The task is to find the strain along [010] under uniaxial stress at which the density of In3Ni2Au (Cmmm) reaches 9.36 g/cm³, within 0.01 g/cm³. This is answered by calculations with PBE in VASP. A run may be performed at each of the settings -1, 0, +1 and +2 %, but at no other setting.

The initial calculation at 0 % yields 9.40 g/cm³. With the value too high, the choice of the next setting follows from physics: stretching a crystal usually lowers its density. The run at +1 % gives 9.37 g/cm³. This is within the tolerance, and the search ends here.